**Which pressure gives SrSe (rock salt) the wanted minimum direct gap**

The question was at which pressure the minimum direct gap of SrSe (rock salt) reached 2.94 eV, within 0.01 eV. We answered it with optB88-vdW calculations in SIESTA. Runs were possible only at 0, 1, 2 and 4 GPa.

The first run was at 0 GPa. It gave 3.11 eV.

The first run had used the setting at one end of the range. Its result was too high. Only settings on one side were left. The next was 1 GPa. It gave 3.06 eV.

A straight line through the last two runs reached the target at about 3.4 GPa. The nearest available setting was 4 GPa. It gave 2.94 eV.

This lay within the tolerance of the target, so we stopped.